A target substitution energy among lead-doped crystals

Which of 9 lead-doped crystals has a substitution energy of 4.603 eV, within 0.100 eV? We calculate the substitution energy for one candidate at a time with PET-OMat-S in UPET 0.3.1.

The distance to the site's neighbours of every candidate is known from earlier calculations. The table lists them.

\begin{tabular}{lrrr}
\hline
candidate & crystal structure & defect & mean distance to neighbours (Å) \\
\hline
GaAl3N4 & P-42m & Pb-doped, −3\% biaxial strain in the (001) plane, cell of 32 atoms & 2.13 \\
Al10WMo & P312 & Pb-doped, cell of 36 atoms & 2.91 \\
AlPt3 & I4/mcm & Pb-doped, cell of 32 atoms & 2.88 \\
Al3GaSb4 & R3m & Pb-doped, cell of 32 atoms & 2.94 \\
Mg4AlSb & R-3m & Pb-doped, cell of 24 atoms & 3.19 \\
GaAl3As4 & R3m & Pb-doped, cell of 32 atoms & 2.74 \\
Cr2CdSe4 & spinel & Pb-doped, cell of 28 atoms & 2.89 \\
LiH & R-3m & Pb-doped, −2.4\% biaxial strain in the (111) plane, cell of 32 atoms & 2.29 \\
GaInAsN & P3m1 & Pb-doped, cell of 36 atoms & 2.53 \\
\hline
\end{tabular}

For lead-doped crystals, earlier results show that a larger distance to the site's neighbours mostly goes with a lower substitution energy. This guides the choice. The first candidate is Pb-doped Cr2CdSe4. Its substitution energy comes out as 0.934 eV. The result falls short of the target, so a smaller distance to the site's neighbours is needed. Pb-doped GaAl3N4 has 2.13 Å and gives 4.534 eV. This is the crystal we looked for.